Finding a crystal with a chosen transverse speed of sound among crystals of space group Immm

Among 11 crystals of space group Immm, I looked for one with a transverse speed of sound of 4.7 km/s, within 0.1 km/s. I calculated the transverse speed of sound with SevenNet-l3i5 in SevenNet 0.13.0, one candidate at a time. The table below lists the mean nearest-neighbour distance of each candidate, taken from earlier calculations.

```
candidate  mean nearest-neighbour distance (Å)
Ti2SiGeO8                                 1.86
Hf2TiC3                                   2.25
Pb5Se4S                                   3.07
Na2CrO2                                   2.16
Zr2MoN3                                   2.23
Mg3ZnF8                                   2.02
LaCr2B6                                   1.98
MgZn3F8                                   2.04
Hf3Mo2N5                                  2.22
Zr2HfCN2                                  2.28
Ni2Pd                                     2.54
```

Earlier results show that, among crystals of space group Immm, a larger mean nearest-neighbour distance mostly goes with a lower transverse speed of sound. This guided which candidate I tried next.

1. I calculated Zr2HfCN2 first. The result was 3.8 km/s.
2. That is too low, so I moved to a crystal with a smaller mean nearest-neighbour distance: LaCr2B6, at 1.98 Å. It gave 4.8 km/s.

This crystal is the one I was looking for, so the search ends here.